The question is which of 11 crystals of space group R3m has a Young's modulus of 287.31 GPa, within 6.00 GPa. I calculated the Young's modulus for one candidate at a time, with PET-OMat-S in UPET 0.3.1. The mean nearest-neighbour distance of every candidate is already known from earlier calculations. I have listed them below.

```
candidate     mean nearest-neighbour distance (Å)
InNi2BiSb2                                 2.7031
Al2Ga3Bi2Sb3                               2.7149
MnCrCd2Pt2                                 2.7276
Cu5SeS4                                    2.2570
AlIn4As3P2                                 2.5727
LiFe6Si3Ge                                 2.4070
In5Sb4P                                    2.7818
V2GaC                                      2.1925
Hf2NiPtSn2                                 2.6661
Al5Sb2As2P                                 2.5081
AuSnTeSe                                   2.8877
```

For crystals of space group R3m, earlier results link the two properties in opposite directions. Those with a larger mean nearest-neighbour distance mostly have a lower Young's modulus. I picked candidates on that basis. The search began with AuSnTeSe. That gives 37.03 GPa. That is too low. So the next candidate has a smaller mean nearest-neighbour distance: V2GaC, at 2.1925 Å. It gives 284.91 GPa. That matches the target of 287.31 GPa. The search ends with this crystal, after two runs.